The share of Ge replaced by Si is sought at which Ge3N4 (Fd-3m) has a lattice parameter a of 7.770 Å within 0.020 Å. Each run is a PBEsol calculation in GPAW 26.7.0. The choice of setting is restricted to 0, 33.3, 66.7, 83.3 and 100 %.

The first run, at 33.3 %, gives 8.087 Å. Too high. One run gives no direction, so a second is made at 0 %: 8.248 Å. The last two runs, joined by a straight line, reach the target at about 99 %. The run at 100 %, the nearest setting, yields 7.766 Å. The result is within the tolerance, so the search stops here, after three runs.